Runs with PBEsol in VASP are used to find the strain along [1-100] under uniaxial stress at which the uniaxial stress of PtSn (NiAs type) equals -0.825 GPa within 0.200 GPa. Calculations are available only at the following settings: -2, -1, +1 and +2 %.

The first run, at +1 %, gives 0.794 GPa. The value so far is too high. Since more stretching needs more tensile stress, the next run moves to -2 %, which gives -1.582 GPa. Drawing a straight line through the last two results puts the target near -1.0 %. At the nearest setting, -1 %, the result is -0.725 GPa. With this value inside the tolerance, no further runs are needed.